# Matching a wanted bulk modulus within a set of crystals of space group P-6m2

This search looks among 8 crystals of space group P-6m2 for one with a bulk modulus of 57.91 GPa, within 0.60 GPa. Candidates are calculated one by one with rVV10 in the unnamed plane-wave code. The table below shows the mean nearest-neighbour distance for each candidate. The values come from earlier calculations.

\begin{tabular}{lr}
\hline
candidate & mean nearest-neighbour distance (Å) \\
\hline
TiMoTe4 & 2.791 \\
WMo3S8 & 2.437 \\
PtMoS4 & 2.460 \\
TaSbS4 & 2.602 \\
WMo3Se8 & 2.570 \\
WMo3Te8 & 2.766 \\
MoTeSe & 2.670 \\
NbMoS4 & 2.470 \\
\hline
\end{tabular}

For crystals of space group P-6m2, earlier results link the mean nearest-neighbour distance and the bulk modulus. A larger mean nearest-neighbour distance mostly means a lower bulk modulus. The choice of candidates follows this rule. For PtMoS4, the first candidate, the calculated bulk modulus is 48.28 GPa. This is too low, so the next candidate has a smaller mean nearest-neighbour distance: WMo3S8, with 2.437 Å. It gives 58.16 GPa. This is the crystal we were looking for. No more candidates are needed.